# Minimum direct gap among crystals that contain caesium

The question addressed here is which of 15 crystals that contain caesium has a minimum direct gap of 2.6 eV, within 0.2 eV. The minimum direct gap is calculated for one candidate at a time with WC in FLEUR MaX-R8.1. The crystal structures used in these calculations had previously been relaxed with r2SCAN. Each candidate's mean atomic mass has been determined previously and is shown below.

```
candidate	structure	mean atomic mass (u)
CsSnI3	cubic perovskite	126.5
CsKF2	P4/mmm	52.5
CsGeI2Br	P4/mmm	107.8
CsCaF3	cubic perovskite	46.0
CsPbI2Br	P4/mmm	134.8
CsSnBr3	cubic perovskite	98.3
Cs3BiCl6	Fm-3m	82.0
CsH	CsCl type	67.0
CsPbI3	cubic perovskite	144.2
Cs2AgBiBr6	Fm-3m	106.2
Cs2PdI6	I4/mmm	126.0
Cs3TeF	Pm-3m	109.1
CsGeI3	cubic perovskite	117.2
CsAu3Te2	P-3m1	163.2
Cs2AgAsBr6	Fm-3m	92.8
```

In crystals that contain caesium, a higher mean atomic mass has usually been associated with a smaller minimum direct gap. This observation, limited to crystals that contain caesium, guides the order in which candidates are examined. The search begins with Cs2PdI6, for which the calculation gives 0.8 eV. Because this value is below the target, the next calculation concerns Cs2AgAsBr6, whose mean atomic mass is lower, at 92.8 u. It returns 1.8 eV. A linear estimate from the last two results puts the target near a mean atomic mass of 66.2 u. Of the candidates still available, CsH, at 67.0 u, is closest, and its calculation yields 2.6 eV. The result matches the target of 2.6 eV, so this crystal is the one sought, found after three runs.